Here we search 12 crystals that contain calcium for one whose band gap comes to 2.34 eV within 0.10 eV. Calculations with revTPSS in VASP 6.6.1 are run for one candidate at a time. Keep in mind that a different method, PBE, was used to relax the crystal structures before these calculations were done.

We do not need to calculate the mean atomic mass, because it is already known for all candidates, and the table lists it.

| candidate | structure | mean atomic mass (u) |
|---|---|---|
| SrCaTi2O6 | P4/mmm | 32 |
| SrCaNbFeO6 | F-43m | 37 |
| BaCaTi2O6 | Pmm2 | 37 |
| SrCaHfAlO6 | F-43m | 43 |
| BaCa7Zn4S12 | Pm | 44 |
| CaMgSi2O6 | C2/c | 22 |
| SrCaCu2Se4 | P4/mmm | 71 |
| CaTiO3 | I4/mcm | 27 |
| CaHfRu2O6 | R32 | 52 |
| SrCaAl4Si4 | P2/m | 35 |
| CaH2 | Pnma | 14 |
| CsRbCa2Y2Te6 | Amm2 | 103 |

Among crystals that contain calcium, earlier results show that the band gap is mostly smaller when the mean atomic mass is higher. This guided which candidate we tried.

First we calculate CaMgSi2O6, which gives 5.05 eV.

This is too high, so we next take a crystal with a higher mean atomic mass: SrCaCu2Se4, whose mean atomic mass is 71 u. It gives 0.00 eV.

Since we are below the target, we look for a lower mean atomic mass. For SrCaNbFeO6 it is 37 u, and the result is 0.00 eV.

The result is below the target. Following the rule of thumb, we turn to a lower mean atomic mass and try SrCaTi2O6 (32 u), which gives 1.93 eV.

We need to bring the value up, so the next crystal should have a lower mean atomic mass. We pick CaTiO3 (27 u) and get 2.39 eV.

With this result the crystal meets the requirement, and the search stops.